Tuning the mean nearest-neighbour distance of HfB2 (P6/mmm) by biaxial strain in the (0001) plane

The question is which biaxial strain in the (0001) plane gives HfB2 (P6/mmm) a mean nearest-neighbour distance of 2.0537 Å, allowing a deviation of 0.0020 Å. I answer it with SIESTA 5.4.2, at the LDA level. Only the settings 0, +0.8, +1.6 and +2.4 % are open to calculation.

The run at +0.8 % comes first and gives 2.0323 Å. So far the result is too low. It is known that stretching a crystal usually moves its atoms apart. This points me to +1.6 %, and that run gives 2.0436 Å. On a straight line through the last two runs the target lies at about +2.32 %, so I go to +2.4 %, the nearest setting on offer. It gives 2.0550 Å. The result falls inside the tolerance, and I stop the search at this point.